**The biaxial strain in the (0001) plane at which GeBi2Te4 (R3m) reaches a set in-plane stress**

At which biaxial strain in the (0001) plane does the in-plane stress of GeBi2Te4 (R3m) come to -1.083 GPa, within 0.200 GPa? The search answers this with r2SCAN+rVV10 calculations in the unnamed code. Calculations are available only at -3, -1.5, +1.5 and +3 %.

The search starts at +3 %. The result is 1.942 GPa.

A result that is too high calls for a change of setting. The change is chosen because more stretching needs more tensile stress. -1.5 % is taken next. It yields -1.137 GPa. With -1.137 GPa, the run at -1.5 % is within the tolerance. The search ends here.